### Which of the films that contain magnesium has the wanted ionisation energy

Here is how I searched 9 films that contain magnesium for an ionisation energy of 6.2 eV, within 0.1 eV. The runs used PBE in VASP, one candidate at a time. Below is what earlier calculations give for the band gap of each candidate.

| candidate | crystal structure | film | band gap (eV) |
|---|---|---|---|
| MgSe(110) | rock salt | 9.7 Å | 0.7 |
| MgSnTeC(11-20) | R3m | 7.8 Å | 0.2 |
| Mg5TeSe3S(100) | Imm2 | 8.6 Å | 2.0 |
| Mg3ZnO4(100) | – | 8 Å, Mg at the surface | 2.3 |
| MgZn2SeS2(11-20) | P3m1 | 4.0 Å | 2.8 |
| Mg4TeSe3(11-20) | R3m | 6.5 Å | 2.3 |
| Mg3CdO4(010) | Cm | 8.4 Å | 2.0 |
| MgCO3(110) | Pnma | 4.7 Å | 4.0 |
| CsMgCl3(11-20) | P6_3/mmc | 11.2 Å | 4.6 |

For films that contain magnesium, earlier results show a clear trend. A larger band gap usually means a higher ionisation energy. So I picked candidates with that in mind. The first candidate was Mg4TeSe3(11-20). Its ionisation energy came out at 5.7 eV. That falls short. A crystal with a larger band gap should help, so I ran MgZn2SeS2(11-20), whose band gap is 2.8 eV. It gave 6.1 eV. This one fits, so I stopped here.